# Searching crystals of space group Cmc2_1 for a crystal of given minimum direct gap

Goal: find, among 10 crystals of space group Cmc2_1, one with a minimum direct gap of 0.71 eV (±0.07 eV). Each candidate is calculated in turn with r2SCAN in GPAW. Geometries come from an earlier relaxation with PBE.

The table gives the mean atomic mass, known beforehand for all candidates.

```
candidate  mean atomic mass (u)
Li4ZrS3O                  25.68
Al2InN3                   35.13
Ge2N2O                    37.85
Si2As2O                   44.40
Al2InAs3                  65.59
Li4SnS3O                  28.74
Li4GeS3O                  23.62
ZrGeTe4                  112.38
Si2N2O                    20.04
Al2GaP3                   36.10
```

The choice uses a trend from earlier results for crystals of space group Cmc2_1: where the mean atomic mass is higher, the minimum direct gap is mostly smaller.

1. I started with Si2N2O. Its minimum direct gap comes out as 5.50 eV.
2. Since the value is too high, the next candidate is ZrGeTe4, whose mean atomic mass is higher (112.38 u). Result: 0.75 eV.

This crystal fits, so the search stops.